A screen of crystals that contain tin for a given minimum direct gap

This record asks which of 13 crystals that contain tin has a minimum direct gap of 2.977 eV, to within 0.100 eV. The minimum direct gap is calculated for one candidate at a time with MS2 in GPAW 26.7.0. Geometry relaxation was done separately with PBEsol, and the resulting structures were used as they stood.

The mean atomic mass of each candidate is already known and is listed below.

| candidate | structure | mean atomic mass (u) |
|---|---|---|
| SnO2 | fluorite | 50 |
| Si6Ge5Sn | P3m1 | 54 |
| ZnCdSn2O6 | R3 | 51 |
| Sr2TiSnO6 | P4/mmm | 44 |
| MgSnSe2 | R-3m | 75 |
| TiSiSn2O8 | P-1 | 37 |
| Ca2TiSnO6 | P4/mmm | 34 |
| SnPbO3 | cubic perovskite | 75 |
| Ba2TiSnO6 | P4/mmm | 54 |
| GeSnO4 | Cmmm | 43 |
| GeSnTeS | R3m | 88 |
| ScInSiSnO7 | P1 | 38 |
| Si3Ge5SnPb | P1 | 77 |

The choice was guided by earlier results for crystals that contain tin: where the mean atomic mass is higher, the minimum direct gap is mostly smaller. Starting with GeSnTeS, the calculated minimum direct gap is 0.199 eV. As the result falls short of the target, the next candidate has a lower mean atomic mass. GeSnO4 (43 u) yields 1.323 eV. The value is below the target, so Ca2TiSnO6 is chosen for its lower mean atomic mass of 34 u. Its result is 2.947 eV. The search ends with this crystal, whose result is within the tolerance.